### Biaxial strain in the (0001) plane as a control on the density of WMoTe4 (P-6m2)

For WMoTe4 (P-6m2), we search for the biaxial strain in the (0001) plane that yields a density of 9.463 g/cm³ within 0.040 g/cm³, running LDA calculations in SIESTA 5.4.2. Only the settings -3, -1.5, 0, +1.5 and +3 % enter the calculations, so the answer must come from among them.

A first run at 0 % returns 9.063 g/cm³. The search now has a value that is too low. Because stretching a crystal usually lowers its density, it turns to −3 %, and this run produces 9.481 g/cm³. This meets the target of 9.463 g/cm³ within the tolerance, so no further runs are needed. Interpolating between the runs, we expect exactly 9.463 g/cm³ at about −2.87 %.